Which of 12 crystals that contain hydrogen has a shear modulus of 71.33 GPa (tolerance 3.00 GPa)? Candidates are evaluated sequentially with PBE in VASP 6.6.1. The volume per atom of the candidates, known from previous calculations, is listed below.

```
candidate        volume per atom (Å³)
LiH (rock salt)                   8.0
LiNi3H4 (Pm-3m)                   6.4
MoH2 (fluorite)                   7.2
CsSbH2O4 (P2_1)                  18.6
LuHS (P4/nmm)                    14.5
KPH2 (P2_1/m)                    21.1
NaH (rock salt)                  14.1
Ca2RuH6 (Fm-3m)                  10.4
LiNiH2 (P4/mmm)                   6.4
LuHO2 (Pmn2_1)                   11.2
CsKSnH6O6 (R3)                   12.3
CrH2 (fluorite)                   5.8
```

Candidates are ordered using a trend found earlier for crystals that contain hydrogen, in which a larger volume per atom mostly goes with a lower shear modulus.

Initial candidate: CrH2, with 101.18 GPa. The next candidate, Ca2RuH6, has a larger volume per atom of 10.4 Å³, chosen because the last result was too high. Its result is 41.15 GPa. A linear estimate in volume per atom gives about 8.1 Å³. The best match left is LiH (8.0 Å³), with 43.15 GPa. The last value lies below the target. Moving to a smaller volume per atom, LiNi3H4 (6.4 Å³) is calculated, and 69.55 GPa is obtained. The crystal therefore matches the target of 71.33 GPa within tolerance, after four runs.